This page tracks a search through 16 crystals of space group Cmcm that contain nitrogen for a formation energy of 0.427 eV/atom within 0.080 eV/atom, with each candidate calculated separately in VASP at the PBE level. Below is the volume per atom of every candidate as obtained in earlier calculations.

| candidate | volume per atom (Å³) |
|---|---|
| ScAlGaN3 | 10.069 |
| Zr2NbN3 | 11.682 |
| YScInN3 | 13.199 |
| Al2GaN3 | 10.494 |
| Mg2InN | 17.400 |
| InCd2N | 20.791 |
| Nb3N5 | 12.963 |
| YSc2In2N5 | 12.866 |
| Zr2HfCN2 | 12.291 |
| Ca3VN3 | 16.087 |
| Ca2InN | 22.452 |
| Zr3BiN | 19.214 |
| Ta3N5 | 13.022 |
| CeNO4 | 17.019 |
| BaCaZnN2 | 19.873 |
| InCu2N | 17.654 |

To pick candidates, we rely on what earlier results for crystals of space group Cmcm that contain nitrogen show: those with a larger volume per atom mostly also have a higher formation energy. A first calculation for Al2GaN3 gives a formation energy of −0.911 eV/atom. Because the result is too low, we choose Zr3BiN next, whose volume per atom of 19.214 Å³ is larger. Its value is −0.914 eV/atom. The value for Zr3BiN moved against the expected direction, so the volume per atom is not all that counts here. We proceed with the remaining candidates. Because the result is too low, we choose InCd2N next, whose volume per atom of 20.791 Å³ is larger. Its value is 0.438 eV/atom. Since the result agrees with the target value, 0.427 eV/atom, within the tolerance, this is the crystal we wanted.